At which biaxial strain in the (001) plane does the mean nearest-neighbour distance of AlGa2As2P (I-4m2) reach 2.4474 Å, within 0.0010 Å? We answer this with calculations using r2SCAN in GPAW. Runs are available at 0, +1, +2 and +3 % and at no other settings.

To begin, we try 0 %. The result is 2.4206 Å.

The value so far is too low. We know that stretching a crystal usually moves its atoms apart, so the next setting to try is +2 %. It gives 2.4386 Å.

From a linear estimate through the last two runs we get about +3.0 %, so we run at the nearest available setting, +3 %. It gives 2.4476 Å.

This is within the tolerance of the target, so the search ends here after three runs.